## Finding the biaxial strain in the (100) plane that gives Ta3VO10 (Amm2) a chosen volume per atom

The question now is at which biaxial strain in the (100) plane the volume per atom of Ta3VO10 (Amm2) reaches 17.258 Å³, to within 0.040 Å³. I answer it with PBE calculations in VASP. My calculations are limited to the following settings: 0, +0.75, +1.5 and +2.25 %.

At 0 % I obtain 16.790 Å³. So far the result is too low, and I know that stretching a crystal usually gives it more volume. That points me to +0.75 %. It gives 17.032 Å³.

The linear estimate from the last two runs is about +1.45 %. The nearest setting I can use is +1.5 %, and there I obtain 17.277 Å³. That is within the tolerance, so I stop here.